We seek a crystal among 10 crystals that contain gallium with a band gap of 1.10 eV, within 0.10 eV. The band gap is computed for one candidate at a time. The calculations use r2SCAN in VASP. All structures had been relaxed with PBE before this step. We already know the mean atomic mass of every candidate. The table lists these values.

| candidate | structure | mean atomic mass (u) |
|---|---|---|
| YScGa2N4 | R3m | 41 |
| ScAlGa4N6 | P3m1 | 36 |
| AlGa5SbN5 | Cm | 47 |
| AlGa2InSb4 | P-4m2 | 96 |
| Al2GaP3 | Imm2 | 36 |
| YSc2GaN4 | R3m | 38 |
| Ga6Sb3As2P | P31m | 80 |
| Mn6GaPbC2 | P4/mmm | 63 |
| Ga3InSb3As | R3m | 96 |
| La2ScGaO6 | P4/mmm | 49 |

The choice rests on earlier results for crystals that contain gallium. There, a higher mean atomic mass mostly comes with a smaller band gap. We start with AlGa5SbN5. The result is 0.00 eV. This is too low. So a crystal with a lower mean atomic mass comes next. That is ScAlGa4N6, with a mean atomic mass of 36 u. It gives 2.61 eV. The linear estimate from the last two results is a mean atomic mass of about 42 u. The closest remaining candidate is YScGa2N4, with 41 u. Its result is 1.16 eV. This matches the target of 1.10 eV. The crystal sought is found after three runs.